# Target density for Ba2TaBiO6 (C2/m): search over biaxial strain in the (010) plane

At which biaxial strain in the (010) plane does the density of Ba2TaBiO6 (C2/m) come to 8.01 g/cm³, within 0.03 g/cm³? Calculations with MACE-MPA-0 in MACE 0.3.16 are used to answer this. Calculations are available only at the following settings: -3, -1.5, 0, +1.5 and +3 %.

At 0 %, the first run yields 7.74 g/cm³.

It is known that stretching a crystal usually lowers its density. As the value was too low, the search moved to -1.5 %, and the result was 7.87 g/cm³.

From a straight line through the two latest runs, the target lies at about -3.1 %. The nearest setting available is -3 %. It gives 8.00 g/cm³.

This meets the target within the tolerance. In total, three runs were needed.